To establish the biaxial strain in the (010) plane that gives Nb2WMoS8 (Pmm2) a strain normal to the plane of −0.326 % (tolerance 0.050 %), a series of r2SCAN+D3(BJ) calculations was performed with the unnamed plane-wave code. Runs are available at -2, -1, +1 and +2 % and at no other settings.

The search started at +1 %, where the value obtained was −0.234 %. It is known that a crystal that is stretched in a plane usually gets thinner across it. With the current value too high, the search moved to +2 %, where the result was −0.479 %. Although the target of −0.326 % is bracketed by the results for +1 % and +2 %, two neighbouring settings, neither lies within the tolerance, so the search stops without a match. The closest result is −0.234 %, obtained with +1 %. Interpolating linearly, the target would be reached at roughly +1.4 %.